# Screening crystals of space group I4/mmm for a wanted effective electron mass

We want to find, among 16 crystals of space group I4/mmm, one with an effective electron mass of 0.298 mₑ (within 0.020 mₑ). Each candidate is calculated in turn using PBEsol in Quantum ESPRESSO 7.5. The band gap values below come from earlier calculations, one for each candidate.

| candidate | band gap (eV) |
|---|---|
| K2HgCl2F2 | 1.7 |
| RbCuO | 1.1 |
| Ca5Te4O | 1.0 |
| K2ZnCl2F2 | 3.9 |
| SrCu2Se2 | 0.7 |
| YSc2InN4 | 0.6 |
| Zr2Hf3O10 | 3.5 |
| Sc2AlInN4 | 0.7 |
| Ta2PbBi2O9 | 1.9 |
| Zr2Pb3O7 | 2.0 |
| Na2La2Ti3O10 | 2.1 |
| CsLi2CuO2 | 2.2 |
| Ba3Sc2O5F2 | 4.0 |
| K2MgI4 | 2.5 |
| SrLi2Nb2O7 | 1.6 |
| Li3Cl2F | 6.0 |

Among crystals of space group I4/mmm, the earlier results show a trend: a larger band gap mostly comes with a larger effective electron mass. This tells us where to look. First up is K2MgI4, and its effective electron mass is 0.655 mₑ. Since the result is too high, I moved to a crystal with a smaller band gap, namely YSc2InN4 (0.6 eV), which gives 0.304 mₑ. With this result the crystal counts as a match for 0.298 mₑ, and no further candidates need to be checked.